To find out at which biaxial strain in the (100) plane the density of Ti2NbAl5Co4 (Pm) equals 5.77 g/cm³ to within 0.01 g/cm³, a series of MACE-MPA-0 calculations was run in MACE. Only the settings -2.25, -1.5, -0.75 and 0 % were available for the runs.

I started with a run at 0 %, which gives 5.64 g/cm³.

It is known that stretching a crystal usually lowers its density. As the current value was too low, this pointed towards -1.5 %, and that run returned 5.73 g/cm³.

Drawing a straight line through the last two results, the target would be reached at about -2.17 %. The closest setting available is -2.25 %, and it gives 5.77 g/cm³.

This meets the target of 5.77 g/cm³ within the tolerance, which brought the search to an end.